### Tuning the mean nearest-neighbour distance of ZrNbCN (P4/mmm) by biaxial strain in the (001) plane

The question addressed is which biaxial strain in the (001) plane gives ZrNbCN (P4/mmm) a mean nearest-neighbour distance of 2.257 Å to within 0.001 Å. The answer comes from a series of PET-OMat-S calculations in UPET. Calculations are limited to a fixed set of settings, namely -0.5, 0, +0.5 and +1 %.

The search begins at +0.5 %, where the calculation gives 2.250 Å. As the result is too low and the direction of change is not yet known, the workflow tries 0 % next and obtains 2.254 Å. A linear estimate based on the last two runs gives about −0.38 %, and the run at the nearest available setting, −0.5 %, results in 2.257 Å. The result is within the tolerance, so the workflow accepts it and stops the search.